This section determines the pressure for which Ga4As3N (Cmmm) has a density of states near the Fermi level of 0.39 states/eV per atom, with a tolerance of 0.01 states/eV per atom. The calculations were done with VASP at the PBE level. Settings other than 0, 4, 8 and 12 GPa cannot be run.

Run 1 at 0 GPa gives 0.45 states/eV per atom. Because the first run was made at an end setting and gave a value above the target, the search can continue on one side only. The next run uses 8 GPa and gives 0.36 states/eV per atom. The linear estimate is 5.3 GPa. The next run is therefore at 4 GPa, and it gives 0.39 states/eV per atom. This meets the target of 0.39 states/eV per atom within the tolerance, and the search stops here.